This search varies the pressure for KSn2Cl5 (I4/mcm). The target band gap is 2.98 eV, within 0.01 eV. Each run is a calculation with r2SCAN in the unnamed plane-wave code. Calculations can be done at 0, 1, 2 and 4 GPa and at no other setting.

Run 1 is at 0 GPa. It gives 3.25 eV.
Run 1 was at an end of the available range. The value was too high. The search continues on the one remaining side. Setting 1 GPa gives 3.17 eV.
A straight line through the last two runs reaches the target at about 3.4 GPa. The nearest available setting is 4 GPa. It gives 2.98 eV.
The target 2.98 eV is met within the tolerance. The search ends here.